# Searching crystals that contain hydrogen for a target volume per atom

SevenNet-l3i5+D3(BJ) calculations in SevenNet 0.13.0 are run on 16 crystals that contain hydrogen, one at a time, until one shows a volume per atom of 11.551 Å³ within 0.400 Å³. The table lists the known mean atomic mass of every candidate.

```json
[
  {"candidate": "NaHO", "structure": "Pbcm", "mean atomic mass (u)": 13.33},
  {"candidate": "CuHClF", "structure": "R3m", "mean atomic mass (u)": 29.75},
  {"candidate": "KPTeH2O3", "structure": "Cm", "mean atomic mass (u)": 30.96},
  {"candidate": "CaMgH4O4", "structure": "C2/m", "mean atomic mass (u)": 13.24},
  {"candidate": "TeH2O4", "structure": "P2_12_12_1", "mean atomic mass (u)": 27.66},
  {"candidate": "KCdHCO3", "structure": "P-6m2", "mean atomic mass (u)": 30.36},
  {"candidate": "Li3AgH4", "structure": "R-3m", "mean atomic mass (u)": 16.59},
  {"candidate": "CdH6C2", "structure": "P2_1/c", "mean atomic mass (u)": 15.83},
  {"candidate": "Na2InH4ClO4", "structure": "P4/nmm", "mean atomic mass (u)": 22.02},
  {"candidate": "BaH2", "structure": "fluorite", "mean atomic mass (u)": 46.45},
  {"candidate": "SiH22C16Br6N2F2", "structure": "P-1", "mean atomic mass (u)": 16.08},
  {"candidate": "H6C8S", "structure": "P2_1", "mean atomic mass (u)": 8.95},
  {"candidate": "AgSbH4O4", "structure": "P2/m", "mean atomic mass (u)": 29.77},
  {"candidate": "InAgH4O4", "structure": "P2/m", "mean atomic mass (u)": 29.07},
  {"candidate": "Mg3H4O5", "structure": "P-3m1", "mean atomic mass (u)": 13.08},
  {"candidate": "EuH2", "structure": "Pnma", "mean atomic mass (u)": 51.33}
]
```

Earlier results for crystals that contain hydrogen show that those with a higher mean atomic mass mostly have a larger volume per atom. This guides the choice.

1. The first candidate is KPTeH2O3, with a volume per atom of 16.182 Å³.
2. This is too high, so the next candidate has a lower mean atomic mass: SiH22C16Br6N2F2, at 16.08 u. It gives 11.524 Å³.

That matches the target of 11.551 Å³, and the search among the crystals stops here.